The task is to find the share of K replaced by Rb giving K2SeBr6 (I4/mmm) a density of 3.454 g/cm³, to within 0.020 g/cm³. Runs are done with PBE in VASP. At present, runs can be done only at 0, 25, 50, 75 and 100 %.

Run 1 at 100 % gives 3.786 g/cm³. Result of the first run: too high, at the end of the range of settings. The search therefore continues on the one remaining side, with 75 %, which gives 3.708 g/cm³. The change went the right way but not far enough. Moving on to 50 % gives 3.627 g/cm³. The last step moved toward the target without reaching it. At 25 %, further on, the result is 3.545 g/cm³. Still short of the target after a step in the right direction. The next run, at 0 %, gives 3.460 g/cm³. This meets the target: 0 %, with 3.460 g/cm³, after five runs.